**Searching crystals of space group Pm-3n for a target formation energy**

We search 11 crystals of space group Pm-3n for one with a formation energy of -0.105 eV/atom, within 0.010 eV/atom. Each candidate is calculated in turn with MS2 in VASP 6.6.1. For each candidate the mean nearest-neighbour distance is already known from earlier calculations:

```
candidate  mean nearest-neighbour distance (Å)
Ta3Pt                                    2.641
Ta3Sb                                    2.695
Nb3Ga                                    2.659
Nb3Sn                                    2.714
Ta3Sn                                    2.709
Ta3Ir                                    2.630
Ta3Pd                                    2.643
Ta3Rh                                    2.631
V3Ga                                     2.441
Nb3In                                    2.719
Ta3Ga                                    2.640
```

The choice is guided by a trend seen in earlier results for crystals of space group Pm-3n: a larger mean nearest-neighbour distance mostly means a higher formation energy.

The first candidate is Ta3Sb, and its formation energy comes out as -0.190 eV/atom. That falls short. A crystal with a larger mean nearest-neighbour distance is next, namely Nb3In at 2.719 Å, giving -0.047 eV/atom. A straight line through the last two points reaches the target at a mean nearest-neighbour distance near 2.709 Å. The best match left is Ta3Sn, with a mean nearest-neighbour distance of 2.709 Å, which gives -0.110 eV/atom. This crystal is the one we were looking for.